Here we look for a crystal among 12 crystals of space group Pm-3m with a longitudinal speed of sound of 4.17 km/s, within 0.20 km/s, calculating the longitudinal speed of sound with PBEsol in VASP candidate by candidate.

To guide the choice, the mean atomic mass is known for all candidates:

| candidate | mean atomic mass (u) |
|---|---|
| Ti3CoSi8 | 35.6 |
| Cs3NaF4 | 62.2 |
| Sc3ZrN4 | 35.3 |
| Zr4C3N | 51.9 |
| NbO | 54.5 |
| Rb4BrCl3 | 66.0 |
| Li4H3I | 19.7 |
| Ge | 72.6 |
| Na4I3F | 61.5 |
| K3SeF | 43.1 |
| Si | 28.1 |
| InFe3C | 58.9 |

For crystals of space group Pm-3m, earlier results point to a simple pattern: the mean atomic mass and the longitudinal speed of sound tend to move in opposite directions. A higher mean atomic mass mostly means a lower longitudinal speed of sound, and the choice follows from that. A first calculation for Li4H3I yields a longitudinal speed of sound of 4.97 km/s. That is too high, so the next candidate has a higher mean atomic mass: Si, with 28.1 u. It gives 6.86 km/s. Si breaks the rule of thumb, moving away from the target. So the mean atomic mass is only a rough guide, and the search goes on from here. To bring the value down, a crystal with a higher mean atomic mass is needed. K3SeF, with a mean atomic mass of 43.1 u, gives 4.11 km/s. So this is the crystal in question, and the search stops after three runs.